The aim of this search is a maximum atomic spin moment of 2.657 μB within 0.070 μB among 10 crystals that contain carbon. The maximum atomic spin moment of each candidate was calculated individually with r2SCAN+rVV10 in VASP 6.6.1. Prior to these calculations, the crystal structures were relaxed with PBEsol.

For reference, the candidates and their density of states near the Fermi level, known from earlier calculations, are:

| candidate | DOS within 0.2 eV of the Fermi level (states/eV per atom) |
|---|---|
| SrFeCO2 (P4/mmm) | 0.2 |
| Ti2CrCN2 (P-3m1) | 0.3 |
| VGeSnC (P3m1) | 0.6 |
| GdC2 (I4/mmm) | 0.3 |
| CrMoC2 (R-3m) | 0.4 |
| TiRuCN (P4/mmm) | 0.7 |
| SrCoCO2 (P4/mmm) | 0.5 |
| SrMnCO2 (P4/mmm) | 0.2 |
| Sc3FeC4 (Immm) | 0.3 |
| Cr4C3N (Pm-3m) | 0.3 |

Earlier results for crystals that contain carbon show that those with a higher density of states near the Fermi level mostly have a smaller maximum atomic spin moment. I used this to guide the choice of the next candidate. The maximum atomic spin moment of TiRuCN, the first candidate, is 0.352 μB. To raise the result, I turned to SrCoCO2, which has a lower density of states near the Fermi level of 0.5 states/eV per atom. Its result is 1.024 μB. Since the result falls short of the target, the next candidate has a lower density of states near the Fermi level. I took Ti2CrCN2 (0.3 states/eV per atom) and obtained 2.606 μB. This crystal is therefore the one I was looking for.